# Finding the biaxial strain in the (001) plane that gives La4Ni3O10 (I4/mmm) a target strain normal to the plane

Here we search for the biaxial strain in the (001) plane that brings the strain normal to the plane of La4Ni3O10 (I4/mmm) to -1.4 % within 0.1 %, using PBEsol in VASP 6.6.1. We can only run the calculation at the following settings: -1.6, -0.8, +0.8 and +1.6 %.

At -1.6 %, the starting point, the result is 1.4 %. The current value is too high, and since a crystal that is stretched in a plane usually gets thinner across it, we choose +0.8 % for the next run. It yields -0.8 %. Fitting a straight line through the last two results gives about +1.45 %. The next run is at +1.6 %, as close as we can get, and it gives -1.4 %. This matches the target of -1.4 % within the tolerance, so the search stops after three runs.